**Thickness of a film with (001) faces required for a target ionisation energy in In2WO6 (P4_2/mnm)**

The question here is at which thickness of a film with (001) faces the ionisation energy of In2WO6 (P4_2/mnm) reaches 4.93 eV, within 0.02 eV. Calculations with PBE in the unnamed plane-wave code are used to answer it. The available settings are limited to 4.8, 9.6, 14.5 and 19.3 Å, and no runs are possible between or beyond them.

The first run, at 4.8 Å, gives 5.19 eV.

The starting setting sat at the edge of what is available, and the value it produced is too high. That leaves only settings on one side. Running 9.6 Å next gives 4.94 eV.

This meets the tolerance, and no further runs are needed.